Calculations with Stillinger-Weber in LAMMPS 22 Jul 2025, made for one candidate at a time, are used to identify which of 12 crystals of space group Pmm2 has a Debye temperature of 236.9 K, within 5.0 K.

For all candidates, the mean atomic mass is known already, as listed here.

| candidate | mean atomic mass (u) |
|---|---|
| Zn3CdTe3Se | 96.29 |
| Cd4Hg4Te6SeS | 133.04 |
| Zn4TeSe3 | 78.25 |
| ZnCd2TeSeS | 88.14 |
| ZnCdHg2SeS3 | 94.27 |
| Zn4TeSeS2 | 66.53 |
| Zn4Te2SeS | 78.47 |
| Zn3CdTeSe2S | 78.27 |
| CdHgSeS | 106.01 |
| Zn4Te3Se | 90.41 |
| Zn4TeSe2S | 72.39 |
| Hg8Te6SeS | 155.08 |

For crystals of space group Pmm2, earlier results indicate that the Debye temperature is mostly lower where the mean atomic mass is higher. This trend guides the choice. Calculation begins with Hg8Te6SeS, which gives 143.5 K. Too low a result leads to CdHgSeS, a candidate with a lower mean atomic mass (106.01 u). The calculation gives 229.0 K. Joining the last two results by a straight line gives a mean atomic mass of roughly 101.48 u for the target. With a mean atomic mass of 96.29 u, Zn3CdTe3Se is the closest of those left, and its result is 221.0 K. For Zn3CdTe3Se, the result departs from the target instead of approaching it, so the mean atomic mass alone does not decide the outcome. The search goes on. A lower mean atomic mass is needed after this low result, and ZnCd2TeSeS, at 88.14 u, is calculated next, giving 259.6 K. The last two results, on a straight line, point to a mean atomic mass near 92.93 u. Among the candidates not yet calculated, ZnCdHg2SeS3 (94.27 u) lies nearest and gives 221.1 K. A linear estimate puts the target at a mean atomic mass of about 91.75 u. Of the remaining crystals, Zn4Te3Se is nearest, at 90.41 u, and it yields 239.0 K. With this value inside the tolerance, the search is complete after six runs.